### Searching point defects in crystals that contain carbon for a chosen change in volume per atom

The search ran over 11 point defects in crystals that contain carbon, looking for a change in volume per atom of 4.242 % within 0.300 %. Candidates were calculated one after another with PET-OMat-S in UPET 0.3.1. Here is the distance to the site's neighbours for each candidate, as known from earlier calculations.

| candidate | crystal structure | defect | mean distance to neighbours (Å) |
|---|---|---|---|
| ZrHfC2 | R-3m | 25% F | 2.6868 |
| Si4Ge2SnC3 | P3m1 | 8.33% Ga | 2.2243 |
| Si7SnC8 | F-43m | 3.12% As | 2.2570 |
| Hf2TiNbC4 | C2/m | B-doped, cell of 32 atoms | 2.3069 |
| Ti6CN5 | Cmmm | Cr-doped, cell of 24 atoms | 2.1085 |
| Si3Ge2SnC2 | R3m | 25% P | 2.3025 |
| TiW2CN2 | P-6m2 | Bi-doped, cell of 24 atoms | 2.3958 |
| HfC | rock salt | Na-doped, cell of 32 atoms | 2.4390 |
| HfNbCN | R3m | Bi-doped, cell of 28 atoms | 2.4328 |
| Si5Ge2SnC4 | P3m1 | N-doped, cell of 36 atoms | 2.0303 |
| Ta3NbC3 | R3m | 8.33% Sn | 2.3430 |

Earlier results for point defects in crystals that contain carbon showed that those with a larger distance to the site's neighbours mostly had a larger change in volume per atom. We used that to guide the choice.

We started with Si4Ge2SnC3 with 8.33% Ga, which gave 0.759 %.

The value was too low. Next came B-doped Hf2TiNbC4, a crystal with a larger distance to the site's neighbours (2.3069 Å), and it gave 0.640 %.

B-doped Hf2TiNbC4 broke the rule of thumb and moved away from the target, so more than distance to the site's neighbours was at play. The search went on. To bring the value up, the next pick had a larger distance to the site's neighbours. It was Bi-doped TiW2CN2, whose distance to the site's neighbours was 2.3958 Å, and the result was 4.194 %.

That result met the target, and we were done after three runs.